Setting the density of GeSn (zinc blende) by adjusting the biaxial strain in the (110) plane

Here I determine the biaxial strain in the (110) plane at which GeSn (zinc blende) reaches a density of 5.70 g/cm³, within 0.01 g/cm³, by calculation with GFN1-xTB in tblite 0.8.0. For the calculations, I am limited to -2.25, -1.5, -0.75 and 0 %.

I start at 0 %, which gives 5.62 g/cm³.
So far the value is too low. From physics, stretching a crystal usually lowers its density. I therefore continue with −0.75 %, and the result is 5.66 g/cm³.
The straight line through the last two runs crosses the target at about −1.50 %. I therefore calculate at −1.5 %, the nearest setting, which yields 5.70 g/cm³.
This is within the tolerance, so the search ends here after three runs.